## Tuning the band gap of GeBi2Te4 (single layer) by biaxial strain in its plane

For GeBi2Te4 (single layer), the biaxial strain in its plane is sought that gives a band gap of 0.90 eV, with a tolerance of 0.01 eV. All runs use PBE in Quantum ESPRESSO. The crystal structures had been relaxed beforehand with PBEsol. The protocol allows calculations at 0, +1, +2 and +3 % and at no intermediate or further settings.

The first run is made at 0 % and gives 0.98 eV. The first run used an end setting of the range and its result was too high, so only settings on one side remain. The next is +2 %, which gives 0.82 eV.

Estimate (straight line through the last two runs): about +1.0 %. Next run at +1 %, nearest available. Result: 0.90 eV. This meets the target of 0.90 eV within the tolerance, and the search stops here.

The following table lists the runs in full, in the order in which they were done.

```
strain (%)  band gap (eV)
0                    0.98
2                    0.82
1                    0.90
```